The question is which of 13 crystals that contain lanthanum has a formation energy of -1.26 eV/atom, within 0.10 eV/atom. To answer it, the formation energy is calculated with PBEsol in GPAW 26.7.0, one candidate after the other.

The table lists the mean nearest-neighbour distance of each candidate, taken from earlier calculations.

```
candidate              mean nearest-neighbour distance (Å)
CsLaTi2S6 (P-6m2)                                     2.58
LaCoCuSi2 (I-4m2)                                     2.51
LaCe2Ir9 (R3m)                                        2.74
LaYAl2O6 (P4/mmm)                                     2.01
LaCu4Pd (R3m)                                         2.62
LaFeAsO (P4/nmm)                                      2.33
LaMg2Ge2 (P-3m1)                                      2.80
LaInTeS (R3m)                                         3.03
NaLaHfTiO6 (F-43m)                                    2.12
LaY2Se3 (Immm)                                        2.86
La2Al3Ga3Pt4 (P6/mmm)                                 2.70
LaNbS4 (I4_1/a)                                       2.39
LaAlGa (P-6m2)                                        2.79
```

The choice here is guided by earlier results for crystals that contain lanthanum: a larger mean nearest-neighbour distance mostly comes with a higher formation energy.

We start with LaFeAsO, which gives -1.84 eV/atom. To bring the value up, the search moves to a larger mean nearest-neighbour distance. With 2.51 Å, LaCoCuSi2 is chosen, and it gives -0.63 eV/atom. A linear estimate based on the last two results points to a mean nearest-neighbour distance of about 2.42 Å, and LaNbS4, the nearest remaining candidate at 2.39 Å, yields -1.35 eV/atom. The result is close enough to -1.26 eV/atom, so this crystal is the one the search was looking for.